**Crystals of four elements with a desired volume per atom**

Among 13 crystals of four elements, we seek one with a volume per atom of 10.6 Å³ ± 0.9 Å³, computing candidates in turn with vdW-DF-C09 using SIESTA. The table gives the known mean atomic mass of every candidate.

```
candidate            mean atomic mass (u)
YSc2Al2N5 (I4mm)                       30
LaNb2AlO8 (Cm)                         40
GeBi2Te2Se2 (R3m)                     129
NaTi2BiO6 (P4/mmm)                     42
TiAl2Bi3O9 (P4/mmm)                    58
Ca2ZnWO6 (P2_1/c)                      43
Sr2MgWSe6 (I4/m)                       86
InGeSbSe4 (R3m)                        89
NiPtIr2Si4 (Pm)                        94
CdSnTeSe (P-6m2)                      109
HfPtSe2S2 (C2/m)                       99
BaNa2SiTe4 (I-42m)                     90
Ga4Te2SeS (P3m1)                       81
```

Among crystals of four elements, a higher mean atomic mass has mostly gone with a larger volume per atom in earlier results, and this guides the search.

1. For Sr2MgWSe6, the first candidate, the volume per atom is 25.0 Å³.
2. To lower the result, the next candidate has a lower mean atomic mass: NaTi2BiO6 at 42 u, yielding 11.6 Å³.
3. A linear estimate places the target near a mean atomic mass of 39 u. The closest remaining candidate, LaNb2AlO8 at 40 u, yields 14.3 Å³.
4. Contrary to the rule of thumb, LaNb2AlO8 moved the result away from the target. The mean atomic mass alone does not decide, and the search goes on. Since the value lies above the target, we turn to YSc2Al2N5, whose mean atomic mass is lower at 30 u. It gives 11.1 Å³.

This is the crystal sought, found after four runs.